LiCl (rock salt): share of Cl replaced by Br required for a target mean nearest-neighbour distance

Aim: find the share of Cl replaced by Br at which LiCl (rock salt) has a mean nearest-neighbour distance of 2.665 Å, within 0.009 Å. Calculations with PBE in ABINIT 10.8.3. Settings that can be run are limited to 0, 25, 50, 75 and 100 %.

At 0 % the first run gives 2.581 Å. The starting setting was the end of the available range, and its value was too low. The search can move in one direction only. Next: 25 %, giving 2.629 Å. Straight-line estimate: 44 %. Next run at the nearest available setting, 50 %. Result 2.668 Å. The target was 2.665 Å, and this result is within tolerance. Done.

Runs, in chronological order:

```
share replaced (%)  mean nearest-neighbour distance (Å)
0                                                 2.581
25                                                2.629
50                                                2.668
```